The task is to find, among 13 crystals of three elements, a crystal with a Debye temperature of 425 K, to within 10 K. Each candidate is calculated separately with PET-OMat-S in UPET 0.3.1.

The mean atomic mass needs no new calculation. Its values for all candidates are:

```
candidate          mean atomic mass (u)
Na7LiSe4 (P-43m)                  40.31
Si8GeSn3 (Cm)                     54.45
ZrHf2N2 (R3m)                     95.24
NbCoCu (Imma)                     71.80
GaIn3Sb4 (R3m)                   112.65
TiNb4Ru5 (P4/mmm)                 92.48
Al2Co2Cu (R-3m)                   47.08
TaNb3C4 (C2/m)                    63.46
Mo6SiGe (Pm-3)                    84.55
Pt2SiGe (Pmma)                   122.72
GaFe2N3 (Imm2)                    37.24
FeNiP (Pm)                        48.50
In6Sb5P (P-4m2)                  110.72
```

Earlier results for crystals of three elements show that those with a higher mean atomic mass mostly have a lower Debye temperature. This guides the choice of the next candidate.

1. The first candidate is In6Sb5P. Its Debye temperature comes out as 194 K.
2. The value is too low. Si8GeSn3, with a lower mean atomic mass of 54.45 u, comes next and gives 317 K.
3. This is too low, so the next candidate has a lower mean atomic mass: GaFe2N3, with 37.24 u. It gives 498 K.
4. The last two results, joined by a straight line, point to a mean atomic mass near 44.18 u. Running Al2Co2Cu, whose mean atomic mass of 47.08 u is the nearest among those left, gives 428 K.

This crystal meets the target of 425 K, and the search stops here.